### Search over pressure for a chosen lattice parameter a of CdCu2SiSe2S2 (Fmm2)

Calculations with r2SCAN in the unnamed plane-wave code were used to find at which pressure the lattice parameter a of CdCu2SiSe2S2 (Fmm2) came to 7.8757 Å, within 0.0030 Å. At no setting other than 0, 0.5, 1 and 2 GPa was a run possible.

The run at 1 GPa came first and gave 7.8588 Å.

0.5 GPa was tried next and gave 7.8740 Å. It had been chosen because the value was too low and because pressure usually shortens the lattice parameters. This was within the tolerance, and the search ended.